Which of 9 films that contain hydrogen has an electron affinity of 3.782 eV, within 0.090 eV? The electron affinity is calculated for one candidate at a time with PBE in SIESTA 5.4.2. The calculations start from structures that had been relaxed with PBEsol.

Earlier calculations provide the band gap for every candidate. These values are collected below.

| candidate | crystal structure | film | band gap (eV) |
|---|---|---|---|
| CuH(10-10) | wurtzite | 9.8 Å | 0.6 |
| AlH3(11-20) | R-3c | 8.8 Å | 2.2 |
| Si3H(111) | – | 9 Å, H-capped, H at the surface | 1.1 |
| CsKMnH6(110) | F-43m | 12.0 Å | 2.1 |
| MgZnHF3(110) | Cmcm | 4.5 Å | 6.3 |
| K2PtH4(100) | I4/mmm | 5.7 Å | 3.1 |
| LaAlH6(11-20) | R-3m | 9.7 Å | 2.1 |
| La4H3N3(100) | P2/m | 12.0 Å | 1.4 |
| AlHO2(001) | Pa-3 | 9.5 Å | 4.3 |

Earlier results for films that contain hydrogen show a tendency for the electron affinity to be smaller when the band gap is larger. This is used to guide the selection.

A first calculation for LaAlH6(11-20) yields 3.047 eV. The value falls short of the target, so we turn to a smaller band gap and calculate CuH(10-10) (0.6 eV), which yields 3.803 eV. This crystal is therefore the one that was sought, and the search ends after two runs.